## Volume per atom among crystals of three elements

The target is a volume per atom of 30.12 Å³, within 0.30 Å³, among 11 crystals of three elements. Each candidate is calculated in turn with LDA, using VASP. For every candidate the mean atomic mass is already available:

| candidate | structure | mean atomic mass (u) |
|---|---|---|
| ZnSnN2 | P-4m2 | 53.0 |
| LaGaO3 | cubic perovskite | 51.3 |
| Ti3AlC2 | P6_3/mmc | 32.4 |
| LaNi2Ge2 | I4/mmm | 80.3 |
| CdSiN2 | P-4m2 | 42.1 |
| BaTiO3 | Cm | 46.6 |
| LaPd3S4 | Pm-3n | 73.3 |
| YPd2P2 | I4/mmm | 72.7 |
| In2SbAs | Cm | 106.6 |
| SrTiO3 | cubic perovskite | 36.7 |
| ZnGa2O4 | spinel | 38.4 |

For crystals of three elements, earlier results show that the volume per atom is mostly larger where the mean atomic mass is higher. This rule guides which candidate comes next.

A first calculation, for LaNi2Ge2, yields 16.45 Å³. With the result too low, In2SbAs is chosen for its higher mean atomic mass of 106.6 u. It returns 30.29 Å³. Here the crystal that was looked for is found, and no further candidates are needed.